We look for the biaxial strain in the (0001) plane that brings the in-plane stress of Rh3W (P6_3/mmc) to 8.831 GPa, within 1.000 GPa, calculating each setting with PBE in VASP. We can only run the calculations at -2, -1, +1 and +2 %.

The search opens with a run at −2 %, which gives −12.068 GPa.

The current value is too low. From physics, more stretching needs more tensile stress. That points us to −1 %, and the run gives −5.687 GPa.

Following a straight line through the two latest results, the target should lie near +1.3 %. The run at +1 %, the nearest setting, gives 4.846 GPa.

A straight line through the last two runs reaches the target at about +1.8 %. The nearest available setting is +2 %, which gives 9.020 GPa.

That is within the tolerance, and the search ends after four runs.